### Screening crystals that contain gallium for a target shear modulus

Using Quantum ESPRESSO with PBEsol, we screen 15 crystals that contain gallium one by one for a shear modulus of 69.20 GPa within 7.00 GPa. Previously calculated formation energies of the candidates are given below.

```
candidate      structure  formation energy (eV/atom)
Al2GaAsN2          I-4m2                     -0.5529
Ga2InN3            I-4m2                     -0.3797
GaIn2P3             P3m1                     -0.2391
Al2GaSbP2          I-4m2                     -0.3058
AlGaBi2            I-42d                      0.0836
GaAu3         Cu3Au type                     -0.0639
HfGaAu      half-Heusler                     -0.5253
ScAl2GaN4           R-3m                     -1.2035
GaB3N4             P-43m                     -0.8565
Al2GaN3             Immm                     -0.9909
AlGa2SbAs2          P3m1                     -0.2587
Ga3InSb4           P-4m2                     -0.0971
AlGa2BN4           P-42m                     -0.8190
MgGa2O4           spinel                     -2.2208
Mg3GaP             Pm-3m                     -0.0172
```

Earlier results show that crystals that contain gallium with a higher formation energy mostly have a lower shear modulus. The selection follows this trend.

We start with AlGa2BN4, whose shear modulus comes out as 140.03 GPa.

The value is too high. AlGaBi2, with a higher formation energy (0.0836 eV/atom), gives 21.44 GPa.

A linear estimate places the target near a formation energy of -0.2799 eV/atom. The closest remaining candidate, AlGa2SbAs2 at -0.2587 eV/atom, yields 35.81 GPa.

The value is too low. Al2GaAsN2, with a lower formation energy (-0.5529 eV/atom), gives 56.34 GPa.

The search ends without a match. The results so far and the guiding rule place the wanted formation energy between -0.8190 eV/atom and -0.5529 eV/atom, but no untried candidate falls in this interval. The closest result is that of Al2GaAsN2, at 56.34 GPa.